# Search among crystals that contain zinc for a specified value of the degree of spin polarisation near the Fermi level

The task is to identify which of 10 crystals that contain zinc has a degree of spin polarisation near the Fermi level of 41.8 % within 1.0 %. Candidates are calculated one after another with LDA, using Quantum ESPRESSO.

The table below summarizes the mean atomic mass of each candidate, which does not need to be calculated.

```
candidate   structure  mean atomic mass (u)
MnZn3      Cu3Au type                  62.8
Mn6ZnGaN2       Fm-3m                  49.3
Mn6ZnCuN2      P4/mmm                  48.7
Mn6ZnInN2      P4/mmm                  53.8
MnZnTe2          Pnnm                  93.9
NaMn6ZnN2      P4/mmm                  44.6
ZnNiPd2          Pmm2                  84.2
MnZn2Ni        P4/mmm                  61.1
Mn6ZnAgN2      P4/mmm                  53.1
Mn6ZnAuN2      P4/mmm                  62.0
```

Earlier results for crystals that contain zinc show that those with a higher mean atomic mass mostly have a higher degree of spin polarisation near the Fermi level. This was used to guide the choice of candidates.

For Mn6ZnInN2, the first candidate, the degree of spin polarisation near the Fermi level is calculated to be 17.4 %. As the value falls short of the target, a candidate with a higher mean atomic mass is chosen, namely MnZnTe2 (Pnnm) (93.9 u), which yields 48.1 %. Assuming a linear relation between the last two points, the target corresponds to a mean atomic mass of roughly 85.7 u. Among the candidates left, ZnNiPd2 is closest at 84.2 u, and it yields 31.3 %. A mean atomic mass between 84.2 u and 93.9 u is indicated by the search rule together with the results obtained so far. Since no untried candidate has a mean atomic mass within these bounds, no further calculations were carried out. The closest result, 48.1 %, was obtained for MnZnTe2 (Pnnm).